**Searching crystals that contain antimony for a target maximum zone-centre phonon frequency without LO shift**

Using rVV10 in the unnamed code, we calculate the maximum zone-centre phonon frequency without LO shift of candidates from a set of 11 crystals that contain antimony, one at a time, until one lies within 9.0 cm⁻¹ of 216.7 cm⁻¹.

For each candidate, the bulk modulus is known from previous calculations:

```
candidate    structure  bulk modulus (GPa)
PbSb2Te2S2        R-3m               38.58
GeSb2S4            R3m               39.62
ScGe2SbTe5        P3m1               41.52
BiSbAs2O8           Pm               47.45
NiSbS3            C2/m               61.00
GeBi2Sb2Te7      P-3m1               35.98
GeSb2Se4           R3m               39.00
TaSbS4           P-6m2               45.37
Sb4Te4SeS         P2/m               35.68
GeSb2Te4          R-3m               35.95
Tl4BiSb3        I4/mmm               37.16
```

The choice is guided by what earlier results show for crystals that contain antimony: where the bulk modulus is higher, the maximum zone-centre phonon frequency without LO shift is mostly higher as well. The search begins with GeSb2Se4. Its maximum zone-centre phonon frequency without LO shift is 199.0 cm⁻¹. Too low. We pick ScGe2SbTe5, whose bulk modulus is higher at 41.52 GPa, and obtain 219.0 cm⁻¹. ScGe2SbTe5 meets the target with 219.0 cm⁻¹, after two runs.